### Dependence of the density of VZn3 (Cu3Au type) on the pressure

This section determines the pressure that brings the density of VZn3 (Cu3Au type) to 7.827 g/cm³, to within 0.020 g/cm³, using PET-OMAD-S as implemented in UPET 0.3.1. Calculations are available only at the settings 0, 2, 4 and 8 GPa.

The search begins at 0 GPa, where the result is 7.722 g/cm³.

It is established that pressure raises the density. Since the value so far is too low, the search moved to 4 GPa, where the calculation gave 7.955 g/cm³.

A straight line fitted to the previous two runs crosses the target at about 1.8 GPa. The next calculation uses the closest available setting, 2 GPa, and yields 7.838 g/cm³.

This is close enough to the target of 7.827 g/cm³, and the search stops.